Looking through crystals of space group Cm that contain carbon for a crystal with a given formation energy

Which of 9 crystals of space group Cm that contain carbon has a formation energy of -0.2229 eV/atom, within 0.0500 eV/atom? We calculate the formation energy one candidate at a time with r2SCAN in GPAW. Here are the candidates together with their known mean atomic mass.

| candidate | mean atomic mass (u) |
|---|---|
| Si5Ge4SnC2 | 47.81 |
| Si7SnC8 | 25.71 |
| Ta2W4C3N3 | 97.94 |
| WMo2C3 | 68.63 |
| SiGe4C7 | 33.56 |
| V2W2BC3 | 64.55 |
| Ta5NbC2N4 | 89.81 |
| V2W2B3C | 64.25 |
| HfTaC2 | 95.87 |

We let earlier results for crystals of space group Cm that contain carbon guide the choice. In those, the ones with a higher mean atomic mass mostly have a lower formation energy.

We start with V2W2BC3, whose formation energy comes out as 0.0544 eV/atom. Too high. We move to WMo2C3, whose mean atomic mass is higher at 68.63 u, and get -0.2200 eV/atom. This is close enough, so the search ends with this crystal after two runs.